**Setting the mean nearest-neighbour distance of Ga3In2P5 (R3m) by pressure**

For Ga3In2P5 (R3m), the pressure is varied until the mean nearest-neighbour distance equals 2.3805 Å within 0.0030 Å. Each run is a PET-OMAD-S calculation in UPET 0.3.1. Only the settings 0, 2, 4 and 6 GPa can be run.

A first calculation at 0 GPa returns 2.4020 Å.

The current value is too high. Since pressure usually brings the atoms closer together, the next run uses 4 GPa. It gives 2.3651 Å.

By a linear estimate, the target lies at about 2.3 GPa. Running at the nearest available setting, 2 GPa, gives 2.3824 Å.

The result meets the target of 2.3805 Å within tolerance. The search ends after three runs.